## Strain along [001] under uniaxial stress required for a target effective electron mass in SrTi2PbO6 (Imm2)

Sought: the strain along [001] under uniaxial stress that gives SrTi2PbO6 (Imm2) an effective electron mass of 0.824 mₑ ± 0.008 mₑ. Method: PBE. Program: the unnamed code. Calculations are available only at -1.5, 0, +1.5 and +3 %.

The search begins at -1.5 % with a result of 0.774 mₑ.

Run 1 was placed at a boundary setting and returned a value below the target. All remaining candidates lie on one side of it. The next run, at 0 %, returned 0.822 mₑ.

This satisfies the tolerance for the target value 0.824 mₑ, and the search ends after two runs.